In this exercise we look for the pressure at which Zr3Al3C5 (P6_3/mmc) has a volume per atom of 11.94 Å³, within 0.02 Å³. The calculations are done with r2SCAN in VASP 6.6.1. The setting cannot be varied freely here, because results can be obtained at 0, 1.5, 3, 4.5 and 6 GPa and at no other values.

At 0 GPa, the starting point, the result is 12.19 Å³. At this stage the value is too high. It is known that pressure lowers the volume per atom, and so the setting 1.5 GPa should bring the value closer to the target. The run gives 12.10 Å³. Drawing a straight line through the last two results, we expect the target near 4.2 GPa. We therefore run at 4.5 GPa, the closest setting available, and obtain 11.94 Å³. This is within the tolerance of the target, so the search ends here.